Among 12 crystals of space group P3m1, one with an effective electron mass of 0.095 mₑ, within 0.020 mₑ, was to be found. Candidates were calculated one at a time with PBE in CP2K 2026.2.

From earlier calculations, the following values of band gap are available for the candidates:

| candidate | band gap (eV) |
|---|---|
| La2YAlO6 | 2.6 |
| Ba2SrZrSn2O9 | 2.3 |
| Ga3AlAs4 | 0.3 |
| Na2LiBr2Cl | 4.2 |
| ScAl2InN4 | 1.6 |
| LuScO3 | 3.5 |
| Mg4HfGeO8 | 3.3 |
| CaZn2O3 | 1.1 |
| KLaZnH6 | 1.4 |
| Na2AuBr2Cl | 1.2 |
| Mg6TeSe4S | 1.3 |
| Ba2SeO | 1.9 |

Earlier results for crystals of space group P3m1 show that those with a larger band gap mostly have a larger effective electron mass, and this was used to guide the choice of candidates.

1. The first calculation was done for La2YAlO6 and gave an effective electron mass of 0.593 mₑ.
2. To bring the result down, Ga3AlAs4 was taken next, as its band gap of 0.3 eV is smaller. It gave 0.028 mₑ.
3. Too low a result was obtained, and the next candidate, CaZn2O3, was picked for its larger band gap of 1.1 eV. Its result is 0.244 mₑ.

Based on the runs so far and the rule that guided them, a band gap between 0.3 eV and 1.1 eV would be required. None of the remaining candidates lies in that interval, so the search has been ended. Ga3AlAs4 came closest, at 0.028 mₑ.